# Identifying a crystal with a set mean nearest-neighbour distance among crystals of four elements

Which of 13 crystals of four elements has a mean nearest-neighbour distance of 2.86 Å, within 0.03 Å? We calculate mean nearest-neighbour distance for one candidate at a time, at the r2SCAN level with the unnamed plane-wave code.

For every candidate, mean atomic mass is known in advance:

| candidate | structure | mean atomic mass (u) |
|---|---|---|
| Zr2Ti3MoN6 | Cm | 42.2 |
| ZrHfW2N4 | I-4m2 | 86.7 |
| Cs2GePbI6 | Fm-3m | 130.7 |
| Cs2AuPCl6 | P4/mmm | 70.6 |
| TiAlCuRh | F-43m | 60.3 |
| AlB2SbP2 | P3m1 | 38.7 |
| Y2NiSiS6 | P4/mmm | 45.7 |
| Ni3PdSi2Ge2 | Pm | 60.5 |
| NaSrIn3P4 | P-43m | 64.3 |
| Sr2ZrPdO6 | Fm-3m | 46.9 |
| LaSc2S4Br | P4/mmm | 54.6 |
| In2Au2SnSb | R3m | 144.0 |
| CaMgTi2P4 | P4/mmm | 35.5 |

For crystals of four elements, earlier results show that a higher mean atomic mass mostly goes with a larger mean nearest-neighbour distance. This trend guides the choice of the next candidate. We begin with TiAlCuRh, obtaining 2.62 Å. Since the value is too low, ZrHfW2N4 is tried next, having a higher mean atomic mass of 86.7 u. It yields 2.19 Å. With ZrHfW2N4, the rule of thumb based on mean atomic mass fails, and the result moves away from the target. The search continues. Next is In2Au2SnSb, whose mean atomic mass of 144.0 u is higher. Its result is 2.86 Å. This crystal is the one sought, and the search ends after three runs.